Among 11 crystals of space group R3m, the one with an effective electron mass of 0.8 mₑ, within 0.1 mₑ, was sought. The effective electron mass was calculated for one candidate at a time at the r2SCAN level with the unnamed plane-wave code. Prior to these calculations, all structures were relaxed at the PBEsol level. Below, the minimum direct gap known from earlier calculations is tabulated for each of the candidates.

| candidate | minimum direct gap (eV) |
|---|---|
| Zn5Te3S2 | 0.81 |
| ScZnInO4 | 2.36 |
| Sc2GaIn2N5 | 1.92 |
| AlGa4As5 | 1.15 |
| MgZn4Se4S | 2.06 |
| AlGa4N5 | 2.52 |
| Pb2ClF3 | 4.47 |
| AlGa4P5 | 2.20 |
| Ba2ClF3 | 6.66 |
| GaIn6P7 | 0.90 |
| Ga4InAs5 | 0.46 |

Among crystals of space group R3m, a larger minimum direct gap has been found in earlier results to go mostly with a larger effective electron mass, and the selection was guided accordingly.

The first candidate was Sc2GaIn2N5, for which an effective electron mass of 0.4 mₑ was obtained. The value being below the target, the next candidate was Pb2ClF3, which has a larger minimum direct gap (4.47 eV). It gave 0.8 mₑ. With this value, the crystal sought was found, and no further candidates were examined.